From a set of 8 crystals that contain aluminium, a crystal with an effective hole mass of 0.263 mₑ, allowing a deviation of 0.030 mₑ, is to be found. Each candidate is calculated individually in GPAW at the SCAN level. Relaxed structures from PBEsol served as input for the calculations reported here. The following table lists the band gap of every candidate, as known from earlier calculations.

```
candidate        band gap (eV)
AlGa2InS6 (R3)           1.372
AlGa3P4 (Amm2)           1.877
Al2SbAs (P-4m2)          0.991
AlGaO3 (R3c)             4.600
Al2O3 (R-3c)             7.008
Al3AsP2 (I-4m2)          1.804
Al2GaBN4 (P3m1)          3.986
Al3As2P (P3m1)           1.665
```

Candidates are selected using a trend found in earlier results for crystals that contain aluminium: those with a larger band gap mostly have a larger effective hole mass.

The calculation of Al2GaBN4 is carried out first and gives 0.651 mₑ. This result is above the target, so a crystal with a smaller band gap is taken next: AlGa3P4, whose band gap is 1.877 eV. It gives 0.253 mₑ. This crystal is therefore accepted as the one looked for, and the search is concluded.